The question is this. At which pressure does the volume per atom of ZrTiPb2O6 (P4/mmm) reach 13.20 Å³, within 0.03 Å³? Calculations with LAK in VASP 6.6.1 will answer it. Runs are possible at 0, 2.5, 5 and 7.5 GPa, and at no other setting.

A first calculation at 2.5 GPa yields 13.56 Å³. So far the result is too high. It is known that pressure lowers the volume per atom. The search therefore moves to 7.5 GPa. The value there is 13.21 Å³. The result is close enough to 13.20 Å³. The search is complete after two runs.